Sought: the biaxial strain in the (0001) plane that gives GaN (wurtzite) a strain normal to the plane of 0.5 % ± 0.1 %. Method: LAK. Program: VASP. Calculations are available only at -1.5, -0.75, +0.75 and +1.5 %.

At +0.75 %, the calculation yields -0.3 %.

It is known that a crystal that is stretched in a plane usually gets thinner across it. As the value so far is too low, the search continued with -0.75 %. The result was 0.2 %.

The straight line through the previous two results meets the target at roughly -1.65 %, so the next run is at -1.5 %, the closest setting available. It gives 0.5 %.

This is within the tolerance of the target, and the search ends.